### Finding the right strain along [001] under uniaxial stress for a chosen transverse strain in SrS (rock salt)

We look for the strain along [001] under uniaxial stress that gives SrS (rock salt) a transverse strain of 0.065 %, within 0.010 %. Each run is a PBEsol calculation in Quantum ESPRESSO 7.5. Runs were possible at a fixed set of settings only. These were -1, -0.5, +0.5 and +1 %.

The search begins at +0.5 %, with a result of −0.066 %.

The current value is too low. Here the physics helps, since a crystal that is stretched in one direction usually shrinks across it. The next setting is therefore −1 %. It gives 0.133 %.

Fitting a straight line to the last two runs gives about −0.49 %. So the next run is at −0.5 %. It gives 0.066 %.

The value is within the tolerance. No further runs are needed.

For reference, the table shows each run from the search above, in the order they were made.

| strain (%) | transverse strain (%) |
|---|---|
| 0.5 | −0.066 |
| −1 | 0.133 |
| −0.5 | 0.066 |